Here we search for the pressure that brings the net spin moment per atom of ZrRuPb2O6 (Fm-3m) to 0.00 μB, to within 0.01 μB. Each trial is a calculation with LDA in VASP. The structures used here were not relaxed with the same method but had been relaxed beforehand with r2SCAN. Only 0, 2, 4 and 8 GPa are available as settings for the runs, and any answer must be chosen from among them.

At 0 GPa, the starting point of the search, the result is 0.18 μB. Since the first run sat at the edge of the available settings and its value was too high, all remaining candidates lie on one side. Of these, 2 GPa comes next, and it gives 0.17 μB. That step helped, though not enough. Going further, to 8 GPa, we get 0.00 μB. That result is close enough to the target, 0.00 μB, and the search ends after three runs.